Finding a given band gap among crystals of space group I-4 that contain sulfur

We look for a band gap of 1.400 eV, within 0.080 eV, among 12 crystals of space group I-4 that contain sulfur. Each candidate gets its own PBEsol calculation in the unnamed code.

For guidance, here is the known mean atomic mass of each candidate:

| candidate | mean atomic mass (u) |
|---|---|
| LiCdAgSiS4 | 47.94 |
| CuAu2PS4 | 77.09 |
| CaMgAlAgS4 | 40.93 |
| Na2BeSnS4 | 37.74 |
| Na2GaInS4 | 44.85 |
| NaCdAgSiS4 | 49.95 |
| BeAg2SnS4 | 58.96 |
| GaAgSnS4 | 60.65 |
| InAu2BS4 | 80.98 |
| ZnAg2SnS4 | 66.01 |
| LiIn2AgS4 | 59.09 |
| AlGaAu2S4 | 77.36 |

The choice is guided by earlier results. For crystals of space group I-4 that contain sulfur, a higher mean atomic mass mostly means a smaller band gap.

We start with InAu2BS4, which gives 0.000 eV. This is too low. The next candidate should have a lower mean atomic mass. BeAg2SnS4, at 58.96 u, gives 0.846 eV. Drawing a straight line through the last two points gives a mean atomic mass near 44.54 u. Na2GaInS4, at 44.85 u, is the nearest remaining choice. It yields 2.229 eV. The last two results, joined by a straight line, suggest a mean atomic mass of about 53.31 u. Next is NaCdAgSiS4, whose mean atomic mass of 49.95 u comes nearest. It gives 1.442 eV. This crystal meets the target. No further candidates are needed.